### The lattice parameter c of Ti (hcp) as a function of the pressure

To determine the pressure at which Ti (hcp) attains a lattice parameter c of 4.5367 Å, within 0.0070 Å, a series of MEAM calculations was carried out in LAMMPS. Calculations are available only at 0, 4, 8, 12 and 16 GPa, so the search is confined to these settings.

The first calculation, at 16 GPa, gives 4.5211 Å. Because pressure usually shortens the lattice parameters, a result that is too low points to the side of the range where 12 GPa lies, and the run at that setting gave 4.5561 Å. The search thus closes without a match. The results at 12 GPa and 16 GPa lie on either side of the target of 4.5367 Å, with 16 GPa the nearer at 4.5211 Å, but neither is within the tolerance. Joining the two results by a straight line puts the target at approximately 14.2 GPa.